Here the search runs over 11 crystals of space group C2/m. The aim is a transverse speed of sound of 1.601 km/s, within 0.100 km/s, and each candidate is calculated separately with LDA in CP2K.

What we know in advance is the mean atomic mass of each candidate, shown in the table below.

```
candidate    mean atomic mass (u)
Ge7TeSe6                       79
GeSn2Te2Se2                   103
Ca6Ge2SO                       43
Sn7TeSe6                      102
GeSn2Te4                      117
GeSn2Se4                       89
Si                             28
Si3Sn                          51
Ca5SeS4                        41
Pb7TeSe6                      147
Si3Ge                          39
```

In earlier results for crystals of space group C2/m, the crystals whose mean atomic mass is higher mostly have a transverse speed of sound that is lower. This trend guides the choice.

We begin with Si and obtain 4.956 km/s. The result lies above the target. We therefore turn to a crystal with a higher mean atomic mass, namely GeSn2Te4 (117 u), and obtain 1.569 km/s. GeSn2Te4 meets the target with 1.569 km/s, after two runs.